We seek the thickness of a film with (110) faces at which the ionisation energy of BaS (rock salt) equals 3.789 eV to within 0.010 eV. The calculations use PBE+D3(BJ) as implemented in Quantum ESPRESSO. All structures used here were relaxed beforehand with PBEsol. Runs are limited to 6.7, 11.2, 15.7 and 20.2 Å, and no intermediate settings are available.

Starting at 11.2 Å, we obtain 3.705 eV. This is too low, and a single run does not show which way to go, so a second run is made at 20.2 Å. It gives 3.819 eV. With the target between the values at 11.2 Å and 20.2 Å, the next setting is 15.7 Å, lying between them. The result is 3.792 eV. With this, the target of 3.789 eV is met within the tolerance, and the search stops here.